# La2O3 (P-3m1): reaching a target transverse strain by varying the strain along [11-20] under uniaxial stress

The question here is at which strain along [11-20] under uniaxial stress the transverse strain of La2O3 (P-3m1) comes to -1.18 %, to within 0.10 %. Calculations with PBEsol in the unnamed plane-wave code are used to find it. For this question, results are available only for -3, -1.5, +1.5 and +3 %.

We start with +1.5 % and obtain -0.61 %. The result is too high. Physics helps with the next choice here: a crystal that is stretched in one direction usually shrinks across it. Following this, we move to +3 %, which gives -1.15 %. Since this falls within the tolerance, the search ends after two runs.